Using PBE in VASP, the volume per atom was computed candidate by candidate to find, among 13 crystals that contain lead, one at 11.53 Å³ within 0.50 Å³.

The mean atomic mass, already known for every candidate, is listed in the following table.

```json
[
  {"candidate": "Pb2Br2O (Cmmm)", "mean atomic mass (u)": 118},
  {"candidate": "HfPbO3 (Amm2)", "mean atomic mass (u)": 87},
  {"candidate": "LaAgPbSb (P4/nmm)", "mean atomic mass (u)": 144},
  {"candidate": "LaNbPb2O6 (C2/m)", "mean atomic mass (u)": 74},
  {"candidate": "Dy7Er4Mn4Pb9 (Cmmm)", "mean atomic mass (u)": 162},
  {"candidate": "PbO2 (rutile)", "mean atomic mass (u)": 80},
  {"candidate": "Si2Pb (I-4m2)", "mean atomic mass (u)": 88},
  {"candidate": "WPb2O5 (C2/m)", "mean atomic mass (u)": 85},
  {"candidate": "HfPbSbN (P3m1)", "mean atomic mass (u)": 130},
  {"candidate": "Au5Pb2O6 (P-31m)", "mean atomic mass (u)": 115},
  {"candidate": "ZnPbTe2 (P3m1)", "mean atomic mass (u)": 132},
  {"candidate": "Ni2PbAs2H2O10 (C2/m)", "mean atomic mass (u)": 37},
  {"candidate": "Hf3Pb3N8 (Imm2)", "mean atomic mass (u)": 91}
]
```

Previous results on crystals that contain lead showed the mean atomic mass and the volume per atom mostly rising together, those with a higher mean atomic mass having a larger volume per atom. This guided the search.

The search started with LaAgPbSb and obtained 27.56 Å³.

As the result was too high, LaNbPb2O6 followed, with a lower mean atomic mass of 74 u. It gave 15.86 Å³.

A linear estimate based on the last two results gave a mean atomic mass of about 48 u. The candidate Ni2PbAs2H2O10, with 37 u, was closest and resulted in 11.58 Å³.

The search among crystals ended here, as this candidate matched the target within the tolerance.